The search covers 13 crystals that contain gallium, and ends when a candidate with a volume per atom of 18.3 Å³, within 0.6 Å³, is found. Each PBE calculation is done in VASP. The table below gives the known mean atomic mass of every candidate.

| candidate | structure | mean atomic mass (u) |
|---|---|---|
| Al5GaAs6 | P-4m2 | 54.51 |
| GaInO | P1 | 66.85 |
| YGa3As2 | P-4m2 | 74.65 |
| GaC2 | P4/nmm | 31.25 |
| Ga2SnSe | Cm | 84.28 |
| GaTl2 | P4_2/nmc | 159.49 |
| Ga3N4 | I4/mmm | 37.89 |
| Ga3Sb5 | P4/mmm | 102.25 |
| Ta5Ga3 | P6_3/mcm | 139.24 |
| Ga2PdS2 | P4/mmm | 62.00 |
| Ga3Mo | Cu3Au type | 76.28 |
| Ga2N | antifluorite | 51.15 |
| MgGa3As3 | Pmmm | 65.46 |

In earlier results for crystals that contain gallium, those with a higher mean atomic mass have mostly had a larger volume per atom. This trend, which holds for crystals that contain gallium, is used to guide the choice. Starting with GaTl2, the result is 29.8 Å³. Too high, so Ga2SnSe is chosen next for its lower mean atomic mass of 84.28 u. Its result is 25.5 Å³. As the result is too high, the search moves to a lower mean atomic mass, choosing Ga3N4 (37.89 u). This gives 10.8 Å³. Drawing a straight line through the two latest results gives a mean atomic mass of about 61.56 u. Ga2PdS2, with 62.00 u, is the nearest of those remaining and gives 23.9 Å³. On a linear estimate, the target corresponds to a mean atomic mass near 51.69 u. Among the remaining crystals Ga2N is closest, at 51.15 u, and its result is 15.3 Å³. A straight line through the last two results puts the target at a mean atomic mass of about 54.93 u. Of the candidates left, Al5GaAs6 comes nearest (54.51 u), and it gives 23.7 Å³. Search closed after six runs. On the evidence gathered, the wanted mean atomic mass should lie between 51.15 u and 54.51 u. None of the candidates not yet calculated falls in that window. Of those calculated, Ga2N came nearest, at 15.3 Å³.